To find which of 11 crystals that contain phosphorus came to a band gap of 2.843 eV, within 0.080 eV, candidates were calculated singly in VASP with HSE06. All crystals were taken in structures that had already been relaxed with PBE. Each candidate's mean atomic mass had been known before the search and is given here.

| candidate | structure | mean atomic mass (u) |
|---|---|---|
| AlGaInP3 | Cm | 51 |
| GaIn4AsP4 | Imm2 | 73 |
| Al5As2P3 | I-4m2 | 38 |
| In3AsP2 | C222 | 80 |
| CaAgP | P-62m | 60 |
| Ca3PCl3 | Pm-3m | 37 |
| Al4InP5 | R3m | 38 |
| B2SbP | P3m1 | 44 |
| GaIn2As2P | I-4m2 | 80 |
| In8As7P | Pm | 92 |
| Al3InAsP3 | Pmm2 | 45 |

Among crystals that contain phosphorus, a higher mean atomic mass had mostly gone with a smaller band gap in earlier results. The choice was guided by this.

For the first candidate, GaIn4AsP4, the result was 1.054 eV. Too low. The search moved to a lower mean atomic mass and chose Ca3PCl3, at 37 u, which gave 2.836 eV. The crystal therefore met the requirement, and the search stopped here.